## Identifying a crystal with the required longitudinal speed of sound from among crystals that contain tellurium

We require a crystal, from 9 crystals that contain tellurium, whose longitudinal speed of sound is 3.7 km/s (tolerance 0.1 km/s). Each candidate is calculated in turn with UPET 0.3.1 at the PET-MAD-S 1.6 level. Previous calculations provide the mean nearest-neighbour distance for each candidate, as follows.

\begin{tabular}{lr}
\hline
candidate & mean nearest-neighbour distance (Å) \\
\hline
BeGeTeC (I2\_12\_12\_1) & 2.08 \\
Tl2CuAgTe4 (I-4) & 2.68 \\
Cd6TeSe4S (Cm) & 2.64 \\
Cd6TeSeS4 (Cm) & 2.70 \\
ScInTe2 (R-3m) & 3.05 \\
ZnCu2GeTeSe3 (P1) & 2.43 \\
Mg3Hg2Te5 (I-4m2) & 2.81 \\
MgZnCdHgTe4 (Aem2) & 2.72 \\
Ir3Te5Se (Cm) & 2.61 \\
\hline
\end{tabular}

Past results for crystals that contain tellurium suggest that a larger mean nearest-neighbour distance mostly means a lower longitudinal speed of sound, and this is used to guide the search.

First candidate: ZnCu2GeTeSe3, giving a longitudinal speed of sound of 4.1 km/s.

Being too high, this points towards a larger mean nearest-neighbour distance. The candidate Cd6TeSe4S, with a mean nearest-neighbour distance of 2.64 Å, gives 3.5 km/s.

The last two results, joined by a straight line, point to a mean nearest-neighbour distance of about 2.57 Å. Ir3Te5Se, with 2.61 Å, is the closest remaining candidate and gives 3.9 km/s.

Outcome: no match found. The guiding rule, taken together with the results so far, places the mean nearest-neighbour distance of the required crystal between 2.61 Å and 2.64 Å. No untried candidate lies in that interval. Closest result recorded: Ir3Te5Se, with 3.9 km/s.